Finding the strain along [0001] under uniaxial stress that gives Al6CoCu2Ag (P3m1) a chosen uniaxial stress

This section looks for the strain along [0001] under uniaxial stress that gives Al6CoCu2Ag (P3m1) a uniaxial stress of 1.040 GPa, allowing a tolerance of 0.100 GPa. The calculations were carried out with SevenNet-l3i5 in SevenNet 0.13.0. The calculations were limited to the settings -1.6, -0.8, +0.8 and +1.6 %. Any answer therefore refers to one of these values rather than to a point in between.

At +0.8 %, the first calculation gives 0.762 GPa.

It is known that more stretching needs more tensile stress. As the result up to this point was too low, this pointed towards +1.6 %, which gave 1.409 GPa.

Although 1.040 GPa falls between the results for the adjacent settings +0.8 % and +1.6 %, neither result is within the tolerance, so no suitable setting was found. The best available is +0.8 %, which gives 0.762 GPa. A linear estimate between the two places the target at about +1.14 %.